**On the biaxial strain in the (001) plane required for a given density of AlIn4Sb3P2 (Imm2)**

The aim was a density of 5.186 g/cm³ for AlIn4Sb3P2 (Imm2), to within 0.004 g/cm³, by adjusting the biaxial strain in the (001) plane. The calculations used PBEsol in VASP 6.6.1. Calculations can only be run at the following settings: -1, -0.5, 0, +0.5 and +1 %.

At 0 %, the calculation gives 5.137 g/cm³.

Because stretching a crystal usually lowers its density, and the current value is too low, the appropriate next step is -1 %. The run there gives 5.183 g/cm³.

This meets the target within the tolerance. The search is complete after two runs.